This study searches for the biaxial strain in the (001) plane that brings the minimum direct gap of ZrSiO4 (I-4m2) to 3.437 eV, to within 0.009 eV, using PBE calculations in GPAW. Runs can be performed at -3.6, -2.4, -1.2 and 0 %, and at no settings in between.

Starting from 0 %, the first result is 3.556 eV.

The opening run sat at one end of the available settings, and the value it produced was too high. The remaining candidates all lie on one side, so −1.2 % comes next. Its result is 3.508 eV.

The result moved toward the target without reaching it, and we continue to −3.6 %, which yields 3.420 eV.

The target lies between the results at −3.6 % and −1.2 %, so the next run is at −2.4 %, between the two. It gives 3.463 eV.

Both neighbouring settings, −3.6 % and −2.4 %, miss the tolerance, although the target of 3.437 eV lies between their results. The search therefore reports −3.6 % as the closest, with 3.420 eV. Interpolating linearly between the two results gives an estimate of about −3.1 %.